Our aim is a band gap of 1.056 eV for K5NaSe3 (P-62m), within 0.005 eV. The setting to vary is the pressure, and each run is a WC calculation in Quantum ESPRESSO. The geometries used here come from an earlier relaxation with PBE. Runs can be done at 0, 1.5, 3 and 6 GPa, but not at any setting in between or beyond.

A first calculation at 0 GPa yields 1.159 eV. The first run used the setting at one end of the range, and its value came out too high. That leaves only settings on one side, so the next run uses 3 GPa. It gives 1.125 eV.

That moved in the right direction without getting there, so we go on to 6 GPa and get 1.058 eV. The run at 6 GPa gives 1.058 eV, which meets the target, so we stop after three runs.